Searching crystals of four elements for a given effective electron mass

Problem: find a crystal among 12 crystals of four elements with an effective electron mass of 0.302 mₑ, within 0.020 mₑ. Method: calculate the effective electron mass with PBEsol in Quantum ESPRESSO 7.5, candidate by candidate.

Earlier calculations give the minimum direct gap of each candidate, as listed in the table below.

```
candidate    structure  minimum direct gap (eV)
Al3Ga3As4P2         Cm                     1.06
YAl2GaN4            Cm                     2.66
Be2Cd3Se4S       I-4m2                     0.93
AlInTeC            R3m                     0.55
LaSc2S4I        P4/mmm                     0.69
MgZnCd2Se4        Amm2                     0.95
Zn2BeSeS2        I-4m2                     2.33
AlGa2BN4            Pm                     2.90
Li2TaSbO6           R3                     3.52
Na6LiAuS4         C2/m                     2.75
ScGaIn4N6           Cm                     0.93
AlB2PN2          I-4m2                     1.10
```

In crystals of four elements, as earlier results show, the effective electron mass is mostly larger where the minimum direct gap is larger. This points to which candidate to take.

Our first choice is MgZnCd2Se4, and its effective electron mass is 0.092 mₑ. The value falls short of the target, which points to a crystal with a larger minimum direct gap. Zn2BeSeS2 has 2.33 eV, and its calculation gives 0.193 mₑ. This is too low, so the next candidate should have a larger minimum direct gap: AlGa2BN4, with 2.90 eV. It gives 0.305 mₑ. Since this result lies within the tolerance, this crystal is the one sought.